Calculations with PBEsol in GPAW locate the biaxial strain in the (0001) plane that brings the mean nearest-neighbour distance of Al2SbP (R3m) to 2.4408 Å, within 0.0020 Å. The runs are restricted to -2, -1, 0, +1 and +2 %.

At 0 % the result is 2.4492 Å. With the current value too high, the search moves to -1 %, because stretching a crystal usually moves its atoms apart. This setting gives 2.4411 Å. The target of 2.4408 Å is thus met within the tolerance.